**Selecting a crystal by c-axis phonon-limited resistivity at 300 K among crystals that contain nickel**

Question: which of the 13 crystals that contain nickel has a c-axis phonon-limited resistivity at 300 K of 4.57 μΩ cm, within 1.00 μΩ cm? The c-axis phonon-limited resistivity at 300 K is calculated with PBEsol in the unnamed code, one candidate at a time. The Drude plasma energy of each candidate is known from earlier calculations:

| candidate | structure | Drude plasma energy (eV) |
|---|---|---|
| NiSe | NiAs type | 5.34 |
| AlNi | P4/mmm | 7.19 |
| CoNiSi2 | P4/mmm | 5.41 |
| NiCu2Pt | P4/mmm | 6.03 |
| YNi2P2 | I4/mmm | 4.19 |
| Al3CoNiRu | P4mm | 4.06 |
| CaNi2Si2 | I4/mmm | 5.45 |
| HfNi2Si2 | I4/mmm | 5.38 |
| AlNiCu2 | P4/mmm | 6.44 |
| NiPdGe | P4/nmm | 3.34 |
| TiAlNiRu | P4mm | 3.62 |
| In2Ni3Sn | P6/mmm | 5.01 |
| AlGaNi2 | P4/mmm | 7.18 |

The choice is guided by earlier results for crystals that contain nickel, in which those with a higher Drude plasma energy mostly have a lower c-axis phonon-limited resistivity at 300 K.

First candidate: NiSe, with a c-axis phonon-limited resistivity at 300 K of 19.05 μΩ cm. The result exceeds the target. Next: AlNi, whose Drude plasma energy is higher (7.19 eV). Result: 5.49 μΩ cm. This crystal is the one sought, and the search ends.